At which biaxial strain in the (0001) plane does the minimum direct gap of ZnS (P6_3mc) come to 2.093 eV, within 0.004 eV? Calculations with LDA in CP2K 2026.2 answer this. For this exercise, the available settings are limited to -0.75, 0, +0.75 and +1.5 %.

We start at +1.5 % and obtain 1.979 eV. Since the starting setting was an extreme one and its result came out too low, the search can only move in one direction. Trying +0.75 % gives 2.064 eV. Further along the same way, at -0.75 %, the result is 2.104 eV. A straight line through the last two runs reaches the target at about -0.34 %. The nearest available setting is 0 %, which gives 2.094 eV. The target of 2.093 eV is now met within the tolerance, and the search is complete.

To summarise, the next table shows all of these runs in the order they were performed.

| strain (%) | minimum direct gap (eV) |
|---|---|
| 1.5 | 1.979 |
| 0.75 | 2.064 |
| -0.75 | 2.104 |
| 0 | 2.094 |